At which share of Se replaced by Te does the bulk modulus of ZnSe (zinc blende) reach 55.83 GPa, within 0.70 GPa? Calculations with PBEsol in VASP answer this. Runs are possible only at 0, 25, 50, 75 and 100 %.

A first calculation at 75 % yields 53.16 GPa. The value is too low. A single run gives no direction, so the next try is at 100 %. The result is 50.95 GPa.

A linear estimate from the last two runs puts the target at about 45 %. The closest setting on offer is 50 %. It gives 55.60 GPa. This is within the tolerance of the target. The search ends with three runs in total.

Below is every run from this search, earliest first.

| share replaced (%) | bulk modulus (GPa) |
|---|---|
| 75 | 53.16 |
| 100 | 50.95 |
| 50 | 55.60 |